**Matching a desired energy above the bulk within a set of sheets that contain cadmium**

Among 13 sheets that contain cadmium, I looked for one with an energy above the bulk of 0.386 J/m² within 0.008 J/m², calculating the energy above the bulk with PBE+D3(BJ) in GPAW 26.7.0 for one candidate at a time. The layer spacing of every candidate is known from earlier calculations and is given in the following table.

```
candidate	form	layer spacing (Å)
Cd2AsBr	2 layers	7.13
CdCl2	4 layers	5.87
TiCdCl6	2 layers	5.86
CdI2	3 layers	6.86
CdHgCl4	2 layers	5.89
CdBr2	2 layers	6.34
CdHgPCl	2 layers	7.03
CdSiS3	2 layers	9.20
Cd2I3Cl	2 layers	6.80
MgCdCl4	2 layers	5.90
CdSnS2	2 layers	7.59
CdGeI6	3 layers	6.84
CdGeI4	2 layers	6.88
```

For sheets that contain cadmium, previous results indicate that the energy above the bulk is mostly higher when the layer spacing is larger. This guided my selection. I started the search with Cd2I3Cl, whose energy above the bulk came out as 0.203 J/m². The result lies below the target, which calls for a larger layer spacing. I took CdSiS3, at 9.20 Å, and its calculation gave 0.405 J/m². This is too high, so I turned to a crystal with a smaller layer spacing: CdSnS2, whose layer spacing is 7.59 Å. It gave 0.390 J/m². With this result inside the tolerance, I identified this crystal as the one sought.